### A target substitution energy among copper-doped crystals

The search covers 13 copper-doped crystals. For each candidate, the unnamed code calculates the substitution energy with r2SCAN. The target is 3.881 eV, with a tolerance of 0.100 eV.

For each candidate, the distance to the site's neighbours is already known from earlier calculations. The table shows these values.

```
candidate,crystal structure,defect,mean distance to neighbours (Å)
BN,wurtzite,"Cu-doped, cell of 48 atoms",1.82
CdHg4Te5,I-4m2,"Cu-doped, cell of 30 atoms",2.58
In2CoAu2,P3m1,"Cu-doped, cell of 30 atoms",2.81
In2O3,R-3c,"Cu-doped, cell of 30 atoms",2.06
GaAs,zinc blende,"Cu-doped, cell of 32 atoms",2.36
MgZnSn2O6,R3,"Cu-doped, cell of 40 atoms",2.06
TiCo2,cubic Laves,"Cu-doped, cell of 24 atoms",2.35
Co3NiSi4,R3,"Cu-doped, cell of 32 atoms",2.54
MgGeP2,I-42d,"Cu-doped, cell of 40 atoms",2.33
In2Ag,I4/mcm,"Cu-doped, cell of 24 atoms",2.85
CdO,rock salt,"Cu-doped, cell of 32 atoms",2.22
Ta,bcc,"Cu-doped, cell of 32 atoms",2.81
YMgAg,P-62m,"Cu-doped, cell of 27 atoms",2.99
```

Among copper-doped crystals, a larger distance to the site's neighbours mostly goes with a lower substitution energy. The search uses this to choose the next candidate.

The first calculation is for Cu-doped GaAs. The substitution energy is 1.960 eV.

Since the value is too low, the next crystal needs a smaller distance to the site's neighbours. Cu-doped In2O3 has a distance to the site's neighbours of 2.06 Å. Its calculated value is 3.845 eV.

The sought crystal has been found. No further candidates are checked.